## Search over share of Ta replaced by Cr for a chosen maximum gap near the Fermi level of Ta2O5 (Pmmn)

I want the share of Ta replaced by Cr that brings the maximum gap near the Fermi level of Ta2O5 (Pmmn) to 2.34 eV, within 0.02 eV, and I find it through B1WC calculations in VASP 6.6.1. The geometries come from a prior relaxation carried out with HSE06. Runs are possible at 0, 6.25, 12.5 and 25 %, and at no settings outside this list.

Starting at 12.5 %, I get 2.30 eV.

Too low so far. I need a second point to see the direction, and the run at 6.25 % gives 2.35 eV. With that, the target is met and no further runs are needed.